We search for the share of Se replaced by S that brings the mean nearest-neighbour distance of W3TeSe5 (single layer) to 2.468 Å, with a tolerance of 0.005 Å. Each run uses PBEsol in GPAW 26.7.0. The choice of settings is limited to 0, 40, 60, 80 and 100 %.

Starting at 100 % gives 2.430 Å. The first result, taken at an end of the range, was too low. This leaves only one direction open. Running with 60 % gives 2.458 Å. The linear estimate from the last two runs is about 46 %. We use the closest setting, 40 %, and get 2.470 Å. The result lies within the tolerance, and the target of 2.468 Å is met after three runs.